The search covers 8 films that contain titanium, with the goal of an electron affinity of 4.6 eV to within 0.1 eV. Candidates are calculated one by one with PBE as implemented in GPAW with local orbitals. The table below lists the band gap of each candidate, taken from earlier calculations.

```
candidate,crystal structure,film,band gap (eV)
TiSiO4(100),Pmn2_1,5.7 Å,2.8
TiSnS4(110),Imma,7.6 Å,0.6
TiGe2O6(001),C2,17.6 Å,3.8
TiSnAs2Te2(100),Imm2,3.6 Å,0.7
TiO2(001),I4_1/amd,7.3 Å,1.4
ZrTiO4(100),I-4m2,7.8 Å,2.8
HfTiS4(010),Pc,12.4 Å,1.0
TiS2(001),Fd-3m,9.8 Å,0.2
```

The choice is guided by earlier results for films that contain titanium, in which a larger band gap was mostly accompanied by a smaller electron affinity.

The search begins with HfTiS4(010), and the calculation gives 5.2 eV. The result lies above the target, so the search turns to TiSiO4(100), whose band gap of 2.8 eV is larger. Its calculated value is 4.6 eV. This crystal meets the target of 4.6 eV within the tolerance, and the search ends after two runs.